Adjustment of thickness of a hydrogen-capped film with (111) faces toward a set minimum direct gap for Si (diamond)

This search sought the thickness of a hydrogen-capped film with (111) faces giving Si (diamond) a minimum direct gap of 2.44 eV, within 0.01 eV. All runs used HSE06@PBE with GPAW. Before these calculations, the structures were relaxed with PBE. Runs were possible only at 9.5, 12.6, 15.8 and 18.9 Å.

The search started at 15.8 Å, which gave 2.28 eV. One run below the target left the direction open, so the next was made at 12.6 Å. It gave 2.34 eV. The last step went the right way but not far enough, so the next run was at 9.5 Å. It gave 2.44 eV. The tolerance was met at this point, and the search for 2.44 eV was complete.